### On the strain along [001] under uniaxial stress required for a given band gap of Al2SiO5 (P-1)

The question is at which strain along [001] under uniaxial stress the band gap of Al2SiO5 (P-1) reaches 5.30 eV, within 0.02 eV. I approached it with PBEsol calculations in VASP 6.6.1. Calculations can only be run at the following settings: -3, -1.5, 0, +1.5 and +3 %.

At 0 %, the calculation gives 5.53 eV.
Because the result is too high and the trend is not yet known, I ran a second calculation at +1.5 %. The result was 5.42 eV.
Drawing a straight line through the two most recent points puts the target near +3.1 %, so the next run is at +3 %, the closest setting available, and it yields 5.30 eV.
This meets the target within the tolerance. The search is complete after three runs.